Using PBEsol in the unnamed code, we searched for the pressure that brings the mean nearest-neighbour distance of Co2Sn3Pb (Fmm2) to 2.670 Å, with a tolerance of 0.003 Å. Our runs are restricted to 0, 2, 4, 6 and 8 GPa, which means any answer must come from among these points.

The search opened with a run at 0 GPa, which gave 2.711 Å. The value obtained so far was too high, and since pressure usually brings the atoms closer together, the search moved to 2 GPa, which gave 2.696 Å. The last two runs, joined by a straight line, point to about 5.5 GPa. At 6 GPa, the nearest setting we could use, the calculation gave 2.671 Å. Since this is within the tolerance, the search was complete.